Calculations with PBE in CP2K 2026.2 determine the share of O replaced by S that brings the electron affinity of SnPbO2 (single layer) to 2.56 eV within 0.06 eV. The available settings are limited to 0, 25, 75 and 100 %.

At 0 %: 2.04 eV.

Since the first run, at an extreme setting, fell short, the remaining candidates all lie on one side. 25 % gives 2.34 eV.

Right direction, not far enough. Next 75 %: 2.52 eV.

The search is complete after three runs, as this result lies within tolerance.